Target: an effective electron mass of 0.545 mₑ, within 0.090 mₑ, among 8 crystals of four elements. Candidates are calculated one at a time with r2SCAN+rVV10 in VASP. The band gap of each candidate is known from earlier calculations:

```
candidate           band gap (eV)
Mg2TiSiO6 (R3)                3.9
Pb4Sb2Te2S5 (R-3m)            0.4
ZrTiPb2O6 (Fm-3m)             2.8
NaYSn2O6 (P4/mmm)             2.5
CdPbSeS (R3m)                 1.0
Na2TaNbO6 (C2)                4.3
Y3BiSe2O4 (Amm2)              2.2
Sn3Bi6Te11Se (Cm)             0.7
```

The choice relies on earlier results for crystals of four elements: where the band gap is larger, the effective electron mass is mostly larger.

Mg2TiSiO6 is calculated first: 2.452 mₑ.

A candidate with a smaller band gap should bring the value down. The next one is CdPbSeS, whose band gap is 1.0 eV, and it gives 0.233 mₑ.

Below target. Y3BiSe2O4, whose band gap is larger at 2.2 eV, gives 0.909 mₑ.

Outcome: no match. Expected band gap: 1.0 eV to 2.2 eV, based on results to date and the rule guiding the search. Untried candidates in this interval: none. Closest: CdPbSeS, at 0.233 mₑ. Total: three runs.